Selection of a crystal by maximum zone-centre phonon frequency without LO shift from crystals that contain silicon

Which of 11 crystals that contain silicon has a maximum zone-centre phonon frequency without LO shift of 240.00 cm⁻¹, within 30.00 cm⁻¹? To answer this, SevenNet-0 calculations in SevenNet 0.13.0 were run for one candidate at a time.

Earlier calculations had already given the mean nearest-neighbour distance for every candidate. These values are shown in the table.

```
candidate     structure  mean nearest-neighbour distance (Å)
Co2Ni2RuSi10       R-3m                                 2.32
ThIr2Si2         P4/nmm                                 2.59
ZnIn4SiN6            Cm                                 1.97
WMoSi4             C2/m                                 2.61
Na2CuSi2O6       P2_1/c                                 1.78
Ba3Cu3SiGe2         R32                                 2.80
Si5Ge2C5             Cm                                 1.84
La2AgSi3Ge3        Amm2                                 2.62
Si2Ge3Sn          I-4m2                                 2.47
Zn4SiGeO8           I-4                                 1.79
CoNiSiGe           P4mm                                 2.36
```

Earlier data on crystals that contain silicon linked a larger mean nearest-neighbour distance with a lower maximum zone-centre phonon frequency without LO shift in most cases. This relation, limited to crystals that contain silicon, directed the search.

The search began with Si2Ge3Sn, which gave 333.81 cm⁻¹. The result lay above the target. The next candidate, ThIr2Si2, had a larger mean nearest-neighbour distance (2.59 Å) and gave 386.47 cm⁻¹. The rule of thumb failed for ThIr2Si2, whose result lay further from the target. The mean nearest-neighbour distance was therefore not the whole story, and the search proceeded. Since the value exceeded the target, Ba3Cu3SiGe2 was chosen for its larger mean nearest-neighbour distance of 2.80 Å. Its result was 219.06 cm⁻¹. This crystal met the target, so the search stopped here.